## Exercise: matching an effective electron mass within a set of crystals that contain gallium

Among 12 crystals that contain gallium, we search for one with an effective electron mass of 1.946 mₑ within 0.020 mₑ, calculating each candidate separately with LDA in FLEUR MaX-R8.1. These values were computed on structures relaxed beforehand with PBE. From earlier calculations we already have the minimum direct gap for every candidate:

```
candidate    structure  minimum direct gap (eV)
La2AlGaO6          R-3                      4.3
Y2GaInN4         I-4m2                      1.5
LaYGa2O6        P4/mmm                      3.1
YGaO3             R-3c                      3.6
AlGa2N3          P-3m1                      2.2
GaAlAs2          P-4m2                      0.6
AlGaCu2O4        P-3m1                      1.9
GaN        zinc blende                      1.6
ScGaO3             R32                      3.6
GaB3P4           P-43m                      0.4
ScGa2N3         P6_3mc                      2.1
YGa2N3           P-3m1                      1.2
```

Among crystals that contain gallium, earlier results show that the effective electron mass is mostly larger where the minimum direct gap is larger. This rule guides the search. The first candidate is YGaO3, whose effective electron mass comes out as 0.498 mₑ. To bring the value up, the next candidate has a larger minimum direct gap: La2AlGaO6 (4.3 eV). It returns 1.950 mₑ. Here we have found the crystal in question, and no further run is needed.